The target is a volume per atom of 19.17 Å³ (within 0.03 Å³) for Ba2CuAg3O4 (C2/m). Calculations with CHGNet 0.3.0 in the chgnet package locate the required biaxial strain in the (001) plane. Within this study, simulations are restricted to -1.2, 0, +1.2 and +2.4 %.

We start at 0 % and obtain 18.99 Å³. The value so far is too low. Since stretching a crystal usually gives it more volume, the next run uses +1.2 % and gives 19.17 Å³. Since this matches the target of 19.17 Å³ within the tolerance, no further runs are needed.